Calculations with PBE+D3(BJ) in CP2K 2026.2 determine at which biaxial strain in the (001) plane the density of GaInAs2 (P-4m2) reaches 5.316 g/cm³, to within 0.008 g/cm³. The accessible settings are limited to -1.5, -0.75, 0, +0.75 and +1.5 %.

A first calculation at 0 % returns 5.351 g/cm³. So far the result is too high. Because stretching a crystal usually lowers its density, the search moves to +0.75 %. The result there is 5.312 g/cm³. The value falls within the tolerance, and no further runs are needed.